We seek the biaxial strain in the (100) plane at which CdSnO3 (C2/m) has a minimum direct gap of 0.566 eV, within 0.007 eV. The calculations use LDA in SIESTA 5.4.2. All structures had been relaxed with PBEsol before this step. The available settings are -2.4, -1.6, -0.8 and 0 %. No others can be used.

We start at 0 %. The result is 0.654 eV.

An extreme setting was tried first. The value there is too high. Only one direction is left open. Setting -1.6 % is run next. It yields 0.568 eV. This is within the tolerance. The search ends.